### Solution: choosing the biaxial strain in the (0001) plane that gives TiSi6C7 (R3m) its wanted minimum direct gap

Problem: at which biaxial strain in the (0001) plane does the minimum direct gap of TiSi6C7 (R3m) reach 1.441 eV, within 0.006 eV? Calculations with PBEsol in VASP 6.6.1 answer this. Runs can be done only at -1.5, -0.75, 0, +0.75 and +1.5 %.

The first run, at −1.5 %, gives 1.356 eV. Result of the first run: too low, at an extreme setting. That leaves the settings on one side only. Next: 0 %, which gives 1.408 eV. A straight line through the last two runs reaches the target at about +0.95 %. The nearest available setting is +0.75 %, which gives 1.437 eV. The search therefore ends here, after three runs, with a result close enough to 1.441 eV.